We want the share of S replaced by Se at which Li2S (antifluorite) has a longitudinal speed of sound of 5.593 km/s, with a tolerance of 0.100 km/s. Each run is a PET-OMAD-S calculation in UPET 0.3.1. The available settings are 0, 25, 50, 75 and 100 %. Values between them cannot be run.

The first setting tried is 75 %, which gives 5.084 km/s.
This is too low. One run does not show which direction to go, so a second run is made at 100 %. It gives 4.730 km/s.
A linear estimate from the last two runs puts the target near 39 %. We use the closest available setting, 50 %. It gives 5.632 km/s.
This result is within the tolerance, and the search ends after three runs.